# A crystal with the wanted band gap among crystals of three elements

Target: a band gap of 5.438 eV, within 0.100 eV, for one of 11 crystals of three elements. Calculations are done one at a time with GLLB-SC in GPAW. The crystal structures were relaxed beforehand with PBEsol.

Candidates with their known mean atomic mass:

| candidate | structure | mean atomic mass (u) |
|---|---|---|
| BaBeTe2 | R-3m | 100.4 |
| CsPbCl3 | cubic perovskite | 89.3 |
| K3NbO8 | I-42m | 28.2 |
| LiAlO2 | P4_12_12 | 16.5 |
| Mg3HgF8 | Pmmm | 35.5 |
| Be3Te2S | Cc | 52.4 |
| LiNO3 | R-3c | 13.8 |
| Ba2PbO4 | I4/mmm | 78.0 |
| Be4Se3S | P-43m | 38.1 |
| HfSnO4 | Cmmm | 60.2 |
| AlGa7N8 | P3m1 | 39.2 |

Earlier results for crystals of three elements show that those with a higher mean atomic mass mostly have a smaller band gap. This guides the choice.

1. For LiAlO2, taken first, the band gap is 8.329 eV.
2. To bring the value down, HfSnO4 is chosen (mean atomic mass 60.2 u, higher). Result: 4.864 eV.
3. On a linear estimate, the required mean atomic mass is about 53.0 u. The nearest remaining crystal, Be3Te2S with 52.4 u, gives 3.136 eV.
4. For Be3Te2S the value went the wrong way. The mean atomic mass alone does not decide the outcome. To bring the value up, Mg3HgF8 is chosen (mean atomic mass 35.5 u, lower). Result: 5.432 eV.

This crystal fits the target, and the search ends after four runs.